Biaxial strain in the (001) plane as a means of setting the mean nearest-neighbour distance of Ga2TeS2 (I4_1md)

The question addressed here is what biaxial strain in the (001) plane gives Ga2TeS2 (I4_1md) a mean nearest-neighbour distance of 2.3517 Å, allowing a deviation of 0.0005 Å. It is answered by calculations with r2SCAN+D3(BJ) in GPAW. Runs can be carried out at 0, +1.2, +2.4 and +3.6 % and at no other settings.

At 0 %, the initial calculation yields 2.3487 Å.

So far the value is too low. It is known that stretching a crystal usually moves its atoms apart. The search therefore continues with +2.4 %, and the result is 2.3550 Å.

From a linear estimate based on the last two runs, about +1.1 % is expected to give the target. The calculation is therefore run at +1.2 % and returns 2.3517 Å.

This agrees with the target of 2.3517 Å within the tolerance, and the search ends after three runs.